Below, the strain along [001] under uniaxial stress is varied for SnO2 (rutile) until its minimum direct gap lies within 0.01 eV of 2.40 eV. The calculations were done in GPAW with HSE06@PBE. The atomic positions and cell shapes were taken from a prior relaxation with PBE. Calculations are available only at the following settings: -1.5, -0.75, 0, +0.75 and +1.5 %.

At 0 %, the first run gives 2.34 eV. The result is below the target. A single run does not tell us the direction, so a second one follows at +0.75 %, giving 2.29 eV. A straight line through the two latest points meets the target at roughly −0.90 %, so the next run is at the nearest available setting, −0.75 %. It yields 2.40 eV. This meets the target within the tolerance. In total the search took three runs.

All runs mentioned above appear in the table below, listed in the order in which they were made.

| strain (%) | minimum direct gap (eV) |
|---|---|
| 0 | 2.34 |
| 0.75 | 2.29 |
| −0.75 | 2.40 |